The aim is to find which of 13 films that contain oxygen has an electron affinity of 2.754 eV, to within 0.200 eV. The electron affinity is calculated for one candidate at a time with HSE06@PBE in GPAW. Each structure had already been relaxed with PBE, and these calculations were performed on the resulting geometries.

The candidates and their band gap, as obtained in earlier calculations, are tabulated below.

<table>
<tr><th>candidate</th><th>crystal structure</th><th>film</th><th>band gap (eV)</th></tr>
<tr><td>CaWO4(001)</td><td>I4_1/a</td><td>5.8 Å</td><td>6.1</td></tr>
<tr><td>In2Ge2O7(110)</td><td>C2/m</td><td>5.3 Å</td><td>3.2</td></tr>
<tr><td>ZrO2(100)</td><td>Pca2_1</td><td>10.6 Å</td><td>5.6</td></tr>
<tr><td>HfSnO4(100)</td><td>Cmmm</td><td>10.3 Å</td><td>2.7</td></tr>
<tr><td>MgZrO3(11-20)</td><td>R3c</td><td>5.3 Å</td><td>5.7</td></tr>
<tr><td>Mg2ZnO3(010)</td><td>C2/m</td><td>13.6 Å</td><td>3.2</td></tr>
<tr><td>YAlO3(11-20)</td><td>R-3c</td><td>5.3 Å</td><td>5.5</td></tr>
<tr><td>NaLuO2(001)</td><td>I4_1/amd</td><td>10.1 Å</td><td>4.5</td></tr>
<tr><td>SnSiO4(010)</td><td>Cmmm</td><td>16.3 Å</td><td>3.1</td></tr>
<tr><td>MgZn2O3(010)</td><td>Imm2</td><td>4.9 Å</td><td>3.5</td></tr>
<tr><td>Si4SeO7(110)</td><td>–</td><td>12 Å, Se at the surface</td><td>3.8</td></tr>
<tr><td>MgBeO2(11-20)</td><td>P3m1</td><td>4.5 Å</td><td>4.9</td></tr>
<tr><td>Mg5CdO6(100)</td><td>C2/m</td><td>13.9 Å</td><td>2.5</td></tr>
</table>

In earlier work on films that contain oxygen, those with a larger band gap were mostly found to have a smaller electron affinity. Candidates are picked with this in mind. First to be calculated is In2Ge2O7(110), with an electron affinity of 5.589 eV. The result lies above the target. The next choice, ZrO2(100), has a larger band gap of 5.6 eV and gives 2.680 eV. This meets the target of 2.754 eV to within tolerance, and the search among the crystals ends.